For InSb (zinc blende), the mean nearest-neighbour distance depends on the share of Sb replaced by As. Using PET-OMAD-S in UPET, we search for the share of Sb replaced by As that gives 2.650 Å, within 0.007 Å. Consider only 0, 25, 50, 75 and 100 %, since runs at any other setting are not possible here.

Start with 50 %. The result is 2.701 Å. Too high. To learn which way to move, a second run follows at 25 %, giving 2.727 Å. Drawing a straight line through the last two results puts the target near 99 %. The closest setting available is 100 %. It gives 2.638 Å. Between 50 % and 100 % the value passes the target, so the next setting is 75 %. The result is 2.671 Å. The settings 75 % and 100 % are neighbours, and the target 2.650 Å lies between their results, but neither result is within the tolerance. The closer of the two is 100 %, with 2.638 Å. Linear interpolation between the two results reaches the target at about 91 %.